## Tuning the band gap of Na2SiO3 (Cmc2_1) by changing the biaxial strain in the (010) plane

The task: find the biaxial strain in the (010) plane at which Na2SiO3 (Cmc2_1) has a band gap of 4.47 eV, give or take 0.01 eV. Calculations with r2SCAN+D4, run in VASP, will answer it. As a preparation step, all crystal structures were relaxed with PBEsol. For this question, the allowed settings are -1, 0, +1 and +2 %. A run at any other setting is not possible.

As a first run, we take 0 %. This gives 4.59 eV. That is too high. With only one run, we do not yet know which way to go, so a second run is made at +2 %. It gives 4.47 eV. That is within the tolerance of the target, so the search is finished.